# Tuning the volume per atom of CuAuSn4Pb4 (C2) through the biaxial strain in the (001) plane

The aim of this part of the work was to locate the biaxial strain in the (001) plane for which the volume per atom of CuAuSn4Pb4 (C2) equals 27.99 Å³ within a tolerance of 0.04 Å³. The calculations were carried out with PBE in VASP. Since runs are possible only at -1, 0, +1 and +2 %, the answer is restricted to these values.

Starting at 0 %, we obtain 27.42 Å³. It is known that stretching a crystal usually gives it more volume. As the current result was too low, this pointed to +2 % as the next setting, and the run there gave 27.99 Å³. This is close enough to the target of 27.99 Å³ to fall within the tolerance, which ended the search.